**Mean nearest-neighbour distance as a selection criterion for crystals that contain arsenic**

The aim is to identify which of 15 crystals that contain arsenic has a mean nearest-neighbour distance of 2.40 Å, within 0.01 Å. The mean nearest-neighbour distance is calculated for one candidate at a time, using PET-OMAD-S in UPET. For all candidates, the mean atomic mass is available in advance. The values are as follows.

| candidate | mean atomic mass (u) |
|---|---|
| In2CuAsSe2 (I-4m2) | 87.7 |
| In4SbAsP2 (Pm) | 89.7 |
| TaNb3Bi2As2 (Cm) | 128.4 |
| GaInSbAs (Pmm2) | 95.3 |
| Cu3As (I-43d) | 66.4 |
| In2SbAs (Pmn2_1) | 106.6 |
| AlIn2As2P (Cm) | 72.9 |
| Cu3As (P6_3/mmc) | 66.4 |
| Ga6Sb2AsP3 (C2) | 69.1 |
| Al6Sb2AsP3 (C2) | 47.8 |
| Al2Ga2Sb3As (Fmm2) | 79.2 |
| K2Be2AsP (P-6m2) | 33.7 |
| Ga3B2SbAs4 (R3m) | 65.2 |
| In6SbAs4P (P3m1) | 95.1 |
| Ga5InSb5As (Cm) | 95.6 |

Previous calculations on crystals that contain arsenic show a tendency for the mean nearest-neighbour distance to be larger when the mean atomic mass is higher. This tendency informs the choice of the next candidate.

The first candidate is In2CuAsSe2, whose mean nearest-neighbour distance comes out as 2.51 Å. The target has been exceeded, which calls for a lower mean atomic mass. The next candidate is Ga3B2SbAs4, with 65.2 u, and the result is 2.26 Å. From the last two results, a linear estimate indicates a mean atomic mass of approximately 77.8 u. The next candidate is therefore Al2Ga2Sb3As (79.2 u), with the result 2.54 Å. Fitting a straight line to the last two points gives a mean atomic mass of roughly 72.2 u for the target. Among the candidates left, AlIn2As2P, with 72.9 u, is closest. Its result is 2.46 Å. A straight line through the last two results places the target at a mean atomic mass of about 68.2 u. Of the remaining candidates, Ga6Sb2AsP3 comes closest, at 69.1 u, and gives 2.43 Å. The value lies above the target. The search therefore moves to Cu3As (I-43d), whose mean atomic mass of 66.4 u is lower, and obtains 2.40 Å. With this result the search is complete after six runs. The crystal matches 2.40 Å within the tolerance.